This search looks for the strain along [001] under uniaxial stress at which ZrHfTi2O8 (C2/m) reaches a volume per atom of 11.684 Å³, within 0.004 Å³. I ran the calculations with PBE in Quantum ESPRESSO 7.5. The available settings are limited to -2.25, -1.5, -0.75 and 0 %, and I have no runs at any other value.

I started at 0 % and obtained 11.736 Å³. The last value was too high. Because stretching a crystal usually gives it more volume, I chose -0.75 % for the next run, and it gave 11.711 Å³. From a straight line through the last two runs I expected the target near -1.56 %. The run at -1.5 %, the nearest setting, gave 11.684 Å³. The result lies within the tolerance of the target, so no further runs are needed.

Below I list the complete set of runs described so far, ordered as they were made.

| strain (%) | volume per atom (Å³) |
|---|---|
| 0 | 11.736 |
| -0.75 | 11.711 |
| -1.5 | 11.684 |